Finding a target minimum direct gap among crystals of space group C2/m

Calculations in VASP 6.6.1 with rSCAN give the minimum direct gap of one candidate at a time. The search covers 11 crystals of space group C2/m. The target is 1.515 eV, within 0.050 eV. Each crystal structure was first relaxed with PBE, then used in these calculations. For every candidate, the mean atomic mass is known in advance:

| candidate | mean atomic mass (u) |
|---|---|
| Ga2In2SiO8 | 40.4 |
| CdSnO3 | 55.8 |
| Pb5SeS4 | 124.3 |
| Pb5Te4Se | 162.5 |
| Ge3Sn2Te5 | 109.3 |
| Ta2Cu2O7 | 54.6 |
| Si2Sn | 58.3 |
| V2Cu2O7 | 31.0 |
| ZnPb5Se2S4 | 115.6 |
| SnPb5Se2S4 | 120.1 |
| CdPb5Se2S4 | 119.5 |

Earlier results for crystals of space group C2/m show a trend. Those with a higher mean atomic mass mostly have a smaller minimum direct gap. This guides the choice. Candidate one is CdSnO3. Its calculated minimum direct gap is 1.008 eV. This falls short. A lower mean atomic mass should help, so V2Cu2O7 is tried. Its mean atomic mass is 31.0 u, its result 1.496 eV. The result matches 1.515 eV within the tolerance. The search among the crystals stops here.